## Setting the volume per atom of BaO (rock salt) by adjusting the pressure

This section determines the pressure for which BaO (rock salt) attains a volume per atom of 20.133 Å³, to within 0.080 Å³, using PBEsol calculations in VASP. Only the settings 0, 2, 4 and 8 GPa are available for the runs.

At 4 GPa, the first run gives a value of 19.747 Å³. So far the value is too low. Since pressure lowers the volume per atom, the next setting should lie on the side that corrects this, and 0 GPa was chosen. It gave 20.674 Å³. Drawing a straight line through the last two runs places the target near 2.3 GPa. The closest setting that can be used is 2 GPa, and there the result is 20.179 Å³. With 20.179 Å³ at 2 GPa, the target of 20.133 Å³ is met, after three runs in total.